Calculations with PBEsol in Quantum ESPRESSO are used to find out which pressure brings the minimum direct gap of Mg2ZnSnO4 (I4mm) to 2.399 eV, to within 0.005 eV. No settings other than 0, 2, 4 and 6 GPa can be used in the calculations.

The first run, at 0 GPa, gives 2.301 eV. Since the first result was too low and it came from the setting at the very end of the range, the search had to move in the only direction left. This led to 2 GPa, which gave 2.333 eV. Drawing a straight line through the last two results puts the target at about 6.1 GPa. The closest available setting is 6 GPa, and there the value is 2.398 eV. The result is within the tolerance, so the search is complete after three runs.